## Screening crystals that contain nickel for a given formation energy

The aim of this search is a formation energy of 0.1641 eV/atom within 0.0300 eV/atom among 10 crystals that contain nickel. The formation energy of each candidate was calculated individually with PBE in the unnamed plane-wave code.

The following table lists the mean atomic mass of each candidate, which was known before the search.

| candidate | structure | mean atomic mass (u) |
|---|---|---|
| NiRu11 | Pmm2 | 97.54 |
| Ba4FeNiO8 | Pc | 56.56 |
| Al8Ni2CuAgPt4 | Imm2 | 80.31 |
| MnNi2Sn | Heusler | 72.76 |
| NiRuSi2 | P2_1 | 53.98 |
| VNi4Mo | C2/m | 63.61 |
| LaNi2SiSn | I4mm | 80.62 |
| Ti3Co2NiSi2Ge | Pm | 49.88 |
| Fe2NiAu | P2/m | 91.84 |
| FeNiB2 | I-4m2 | 34.04 |

For crystals that contain nickel, earlier calculations show that the formation energy mostly rises with the mean atomic mass: a higher mean atomic mass usually comes with a higher formation energy. This guided my choice.

1. The formation energy of Ba4FeNiO8, the first candidate, is −2.0221 eV/atom.
2. To raise the result, I turned to Fe2NiAu, which has a higher mean atomic mass of 91.84 u. Its result is 0.1471 eV/atom.

With this result, the crystal meets the target value 0.1641 eV/atom, and no further candidates were needed.